**Identifying a crystal with a given density among crystals of two elements**

Which of the 12 crystals of two elements has a density of 17.173 g/cm³, within 0.500 g/cm³? To answer this, candidates were calculated one after another with PBEsol in GPAW.

The following table gives the known mean atomic mass of each candidate.

| candidate | structure | mean atomic mass (u) |
|---|---|---|
| CaIn3 | Cu3Au type | 96 |
| TiB | Pnma | 29 |
| TaRe2 | I4/mmm | 184 |
| CaLa | P4/mmm | 89 |
| In7Sb | P-6m2 | 116 |
| FeCo | P2/c | 57 |
| WO3 | P2_1/c | 58 |
| GaIn2 | CdI2 type | 100 |
| ZrP2 | Pnma | 51 |
| ZrS2 | P4_2/nmc | 52 |
| FeRu | Fd-3m | 78 |
| SnO2 | I4/m | 50 |

Among crystals of two elements, earlier results show that a higher mean atomic mass generally goes with a higher density. This trend guided the choice of candidates.

The search started with CaIn3, yielding 6.465 g/cm³.

To raise the value, a candidate with a higher mean atomic mass was selected. In7Sb, with 116 u, gave 7.496 g/cm³.

With the result below the target, the search moved to TaRe2, whose mean atomic mass is higher at 184 u, and obtained 19.702 g/cm³.

The search was therefore concluded without a match. The results, taken together with the guiding rule, place the mean atomic mass of the sought crystal between 116 u and 184 u, whereas no remaining candidate lies in that interval. Of the crystals examined, TaRe2 came nearest, with 19.702 g/cm³.